Which of 9 point defects in crystals that contain sulfur has a change in volume per atom of 2.074 %, within 0.100 %? Change in volume per atom is calculated for one candidate at a time with PBE+D3(BJ) in GPAW 26.7.0.

Earlier calculations give the following distance to the site's neighbours for each candidate.

| candidate | crystal structure | defect | mean distance to neighbours (Å) |
|---|---|---|---|
| Mo4Te3SeS4 | P3m1 | 25% V | 2.39 |
| W4Se3S5 | P3m1 | Mo-doped, cell of 36 atoms | 2.47 |
| Ga3InS4 | P3m1 | Si-doped, cell of 32 atoms | 2.28 |
| GaSBr | Pmmn | I-doped, cell of 24 atoms | 2.73 |
| Zr2Sn2SeS7 | P3m1 | 25% Sb | 2.62 |
| W3MoS8 | Pmm2 | Sb-doped, cell of 24 atoms | 2.77 |
| ZrTiSe2S2 | P3m1 | I-doped, −3% biaxial strain in the (0001) plane, cell of 24 atoms | 2.90 |
| Hf3TeSe3S2 | P3m1 | Sb-doped, cell of 36 atoms | 2.88 |
| ReWMo2S8 | Pmm2 | 6.25% P | 2.44 |

Trend used for selection, valid for point defects in crystals that contain sulfur: a larger distance to the site's neighbours usually goes with a larger change in volume per atom, according to earlier results.

1. The first candidate is Mo4Te3SeS4 with 25% V. Its change in volume per atom is -0.900 %.
2. Since the value is below the target, I-doped ZrTiSe2S2 is chosen for its larger distance to the site's neighbours (2.90 Å). Result: 2.006 %.

This is the crystal being searched for, and the search ends.